Which of 13 crystals that contain yttrium has a Young's modulus of 121.7 GPa, within 10.0 GPa? To find out, we calculate the Young's modulus with PET-OMAD-S in UPET 0.3.1 for one candidate after another.

The table below lists the mean nearest-neighbour distance of each candidate, taken from earlier calculations.

```
candidate        structure  mean nearest-neighbour distance (Å)
YPtBi         half-Heusler                               2.8781
Y3Al2GaIn2N8            Cm                               2.1723
Y2C3N6                C2/m                               1.4262
LaY3Se4              Pm-3m                               2.8882
YTe                WC type                               3.0707
YInN2                 R-3m                               2.3727
Ba2YNbO6             Fm-3m                               2.2111
Y3Ga2InN6             P3m1                               2.0859
YAl3N4               Pm-3m                               2.1747
Y3Cu2Au              P-3m1                               2.9501
YScN2             I4_1/amd                               2.2693
YNbB4                 Pmmm                               2.0324
YSc3S4               Pm-3m                               2.6199
```

In earlier results for crystals that contain yttrium, the Young's modulus was mostly lower when the mean nearest-neighbour distance was larger. The next candidate is chosen with this in mind.

1. We start with YScN2. Its Young's modulus is 314.0 GPa.
2. The result lies above the target, so the search moves to a larger mean nearest-neighbour distance. YTe, at 3.0707 Å, gives 102.7 GPa.
3. From a linear estimate based on the last two results, the target should lie at a mean nearest-neighbour distance of roughly 2.9986 Å. We take Y3Cu2Au, whose mean nearest-neighbour distance of 2.9501 Å is nearest, and get 86.4 GPa.
4. Y3Cu2Au moves the result away from the target, against what its mean nearest-neighbour distance would suggest. The search continues with this in mind. Since the value falls short of the target, YPtBi was taken next because of its smaller mean nearest-neighbour distance of 2.8781 Å. The result is 115.9 GPa.

So this is the crystal that was looked for, and no further candidates need to be checked.